# Choice of pressure for a target lattice parameter a in Si3Ge5 (P3m1)

For Si3Ge5 (P3m1), the lattice parameter a is to be brought to 3.9757 Å, within 0.0020 Å, by choice of pressure. Each run is a calculation with PBE in GPAW. Only the following settings are available for calculation: 0, 0.5, 1, 1.5 and 2 GPa.

The search begins at 0 GPa, where the value is 3.9855 Å.

The last result is too high, and pressure usually shortens the lattice parameters. Accordingly, 1 GPa is tried next. It yields 3.9674 Å.

Fitting a straight line to the last two runs gives roughly 0.54 GPa. The closest setting is 0.5 GPa, where the value is 3.9763 Å.

The result lies within the tolerance, and the search stops here, after three runs.